Among 9 aluminium-doped crystals that contain germanium, one with a substitution energy of 0.6 eV to within 0.1 eV was sought. Candidates were calculated one at a time with LDA in GPAW 26.7.0. The change in volume per atom of each candidate, known from earlier calculations, is listed in the following table.

| candidate | crystal structure | defect | change in volume (%) |
|---|---|---|---|
| Si4Ge5Sn | I-4 | Al-doped, cell of 30 atoms | 0.738 |
| Si6Ge5C | Cm | Al-doped, cell of 36 atoms | 0.415 |
| Si3Ge3N8 | R3 | Al-doped, cell of 28 atoms | 0.139 |
| Si2Ge | P3m1 | Al-doped, cell of 24 atoms | 1.099 |
| Si9Ge | R3m | Al-doped, cell of 40 atoms | 0.634 |
| SrLi2GeS4 | I-42m | Al-doped, +0.8% biaxial strain in the (001) plane, cell of 32 atoms | −0.510 |
| Y2Ti2SiGe | P4mm | Al-doped, cell of 24 atoms | 0.838 |
| Ge3C | R3m | Al-doped, cell of 28 atoms | −1.171 |
| Si7Ge | R3m | Al-doped, cell of 32 atoms | 0.452 |

Since, for aluminium-doped crystals that contain germanium, a larger change in volume per atom has mostly been found together with a higher substitution energy, this trend served as a guide for the choice. The search opens with Al-doped Si6Ge5C, whose substitution energy comes out at 0.3 eV. Since the value is below the target, the next choice is Al-doped Si9Ge, whose change in volume per atom is larger at 0.634 %. The result is 0.9 eV. Next, Al-doped Si7Ge is chosen, since its change in volume per atom of 0.452 % lies nearest to 0.524 %, where a straight line through the last two results meets the target. It gives 0.8 eV. At the end of the search, no candidate matched. The results so far, combined with the rule that guided the selection, narrow the expected change in volume per atom to values between 0.415 % and 0.452 %. No candidate left untried falls within these bounds. The closest result, 0.8 eV, was obtained for Al-doped Si7Ge over three runs in total.